Adjusting pressure to reach a chosen volume per atom in Ba2LaTaO6 (R-3)

For Ba2LaTaO6 (R-3), I searched for the pressure that brings the volume per atom to 16.06 Å³ ± 0.08 Å³. All runs used PBE in VASP 6.6.1. In this setup, runs are possible only at 0, 4, 8 and 16 GPa.

At 0 GPa, the first result was 16.58 Å³.
So far the result is too high. It is known that pressure lowers the volume per atom. On that basis I continued with 4 GPa, which gave 16.07 Å³.
The result lies within the tolerance of the target, so no further runs are needed.